Which of 9 crystals of space group P-6 that contain palladium has a density of 5.5 g/cm³, within 0.2 g/cm³? We answer this by calculating one candidate at a time with PBE in VASP 6.6.1. We already know the mean atomic mass of all candidates, as listed here.

\begin{tabular}{lr}
\hline
candidate & mean atomic mass (u) \\
\hline
Pd6SiGeSn & 95.33 \\
Pd6SiGe2 & 90.21 \\
Ni3Pd3Si2Ge & 69.35 \\
Pd6Si2Ge & 85.26 \\
Y3Al3Ni2Pd & 63.50 \\
Pd4SiGe & 87.73 \\
Y3Al3NiPd2 & 68.80 \\
Ni2Pd2SiGe & 71.82 \\
Pd3Pt3Si2Ge & 114.81 \\
\hline
\end{tabular}

For crystals of space group P-6 that contain palladium, earlier results indicate that the density is mostly higher when the mean atomic mass is higher. The next candidate is chosen with this in mind.

The first calculation, for Pd6SiGe2, gives 9.9 g/cm³. The value exceeds the target. A candidate with a lower mean atomic mass is Y3Al3Ni2Pd (63.50 u), and its result is 5.6 g/cm³. Hence this crystal is the one we set out to find, and the search ends.